A crystal with a target ionisation energy among films with (001) faces

To find which of 10 films with (001) faces comes within 0.1 eV of an ionisation energy of 8.6 eV, I ran HSE06@PBE in GPAW 26.7.0 for one candidate at a time. These values rest on structures relaxed with LDA.

Below is the band gap of each candidate, taken from earlier calculations.

| candidate | crystal structure | film | band gap (eV) |
|---|---|---|---|
| PdPtSe2S2(001) | P2_1/c | 8.4 Å | 0.565 |
| PbS(001) | rock salt | 8.8 Å | 1.370 |
| HfO2(001) | rutile | 8.0 Å | 4.776 |
| AlGaO3(001) | C2/m | 22.0 Å | 3.485 |
| ZrHfO4(001) | P2_1/c | 8.0 Å | 5.170 |
| SiGe(001) | Pmma | 11.0 Å, H-capped | 1.729 |
| NaF(001) | rock salt | 4.5 Å | 7.692 |
| Si5S2O8(001) | – | 9 Å, S at the surface | 4.215 |
| Ta2O5(001) | C2/m | 6.9 Å | 4.569 |
| BaCO3(001) | Pnma | 8.9 Å | 4.893 |

Earlier results for films with (001) faces point to a rule that holds for most of them: a larger band gap goes with a higher ionisation energy. The candidates were picked on that basis. The first candidate is Ta2O5(001), with an ionisation energy of 7.6 eV. Since the value is too low, the next choice is ZrHfO4(001), whose band gap is larger at 5.170 eV. The result is 7.5 eV. Contrary to expectation from band gap, the result for ZrHfO4(001) lies further from the target. The search continues with another candidate. Since the value is too low, the next choice is NaF(001), whose band gap is larger at 7.692 eV. The result is 8.6 eV. That meets the target of 8.6 eV, and the search stops after three runs.